Using PBE in GPAW, I look for the biaxial strain in the (0001) plane at which HgZnTe2 (R3m) reaches a strain normal to the plane of −0.7 %, within 0.1 %. I can run calculations only at the following settings: -2, -1, +1 and +2 %.

Starting at −1 %, I get 0.7 %.

The value so far is too high. Since a crystal that is stretched in a plane usually gets thinner across it, I moved to +1 %, which gives −0.7 %. This result lies within the tolerance of the target, and I stop after two runs.